Finding a crystal with a given ionisation energy among films that contain zinc

The question was which of 13 films that contain zinc has an ionisation energy of 8.257 eV, within 0.100 eV. The ionisation energy was calculated with PBEsol in VASP 6.6.1, for one candidate at a time.

Earlier calculations have already provided the band gap of every candidate. These values are listed here:

| candidate | crystal structure | film | band gap (eV) |
|---|---|---|---|
| Mg2ZnSnO4(110) | – | 8 Å, Sn at the surface | 1.8 |
| ZnF2(110) | rutile | 13.3 Å | 3.0 |
| ZnSnN2(11-20) | P3m1 | 6.8 Å | 0.2 |
| Zn2TeS(11-20) | P3m1 | 6.1 Å | 2.1 |
| ZnCd3Se2S2(11-20) | R3m | 4.1 Å | 2.1 |
| ZnCdSeS(11-20) | R3m | 6.1 Å | 1.8 |
| Mg2ZnHg2Te5(010) | Cm | 4.5 Å | 1.9 |
| Zn3Cd2Te2S3(11-20) | R3m | 6.1 Å | 1.9 |
| MgZnO2(11-20) | R3m | 4.8 Å | 2.0 |
| LaZnPO(101) | P4/nmm | 7.3 Å | 1.1 |
| EuZn2AsP(11-20) | P3m1 | 4.1 Å | 0.3 |
| MgZn3SeS3(010) | Cm | 7.8 Å | 2.6 |
| KZnP(11-20) | P6_3/mmc | 8.1 Å | 1.4 |

Earlier results for films that contain zinc show that those with a larger band gap mostly have a higher ionisation energy, and this was used to guide the choice of candidates. The first candidate taken was Zn3Cd2Te2S3(11-20), and its ionisation energy came out as 5.622 eV. Too low, so the search moved to a larger band gap, choosing ZnF2(110) at 3.0 eV. It gave 8.194 eV. This crystal is therefore the one that was looked for, and the search was ended there.